## Screening crystals of space group P2/m that contain cobalt for a wanted density

We are looking among 9 crystals of space group P2/m that contain cobalt for one with a density of 3.6 g/cm³, to within 0.1 g/cm³. Each candidate is calculated separately with PBE in CP2K 2026.2.

Each candidate's mean atomic mass is known in advance and given below.

```
candidate	mean atomic mass (u)
CoNi2RuSi8	41.8
Ti2CoMo	62.7
CoNi2WSi8	48.7
Al5Co	32.3
Co2NiPtSi8	49.7
CoNiW2Si8	59.2
ZnCoPt2O4	72.3
CoNiRu2Si8	45.4
Al2CoCu	44.1
```

To pick candidates we lean on earlier results for crystals of space group P2/m that contain cobalt: those with a higher mean atomic mass mostly have a higher density.

First up is CoNiW2Si8, with a result of 6.8 g/cm³. To bring the value down we choose a lower mean atomic mass: CoNi2RuSi8 has 41.8 u and gives 5.1 g/cm³. The result is above the target. We move to a lower mean atomic mass and pick Al5Co (32.3 u), which gives 3.7 g/cm³. That is within the tolerance, so this is the crystal we were looking for.